VAsO5 (P-1): minimum direct gap against biaxial strain in the (001) plane

Which biaxial strain in the (001) plane gives VAsO5 (P-1) a minimum direct gap of 1.358 eV, within 0.007 eV? This is found by calculation, with PBE+D3(BJ) in VASP. Calculations are limited to 0, +1, +2 and +3 %.

The first run, at 0 %, gives 1.438 eV. Since the first run sat at the edge of the available settings and its value was too high, the remaining settings all lie on one side. Of these, +2 % is tried next and gives 1.355 eV.

This is close enough, and the search ends. An interpolation between the runs gives about +1.93 % for exactly 1.358 eV.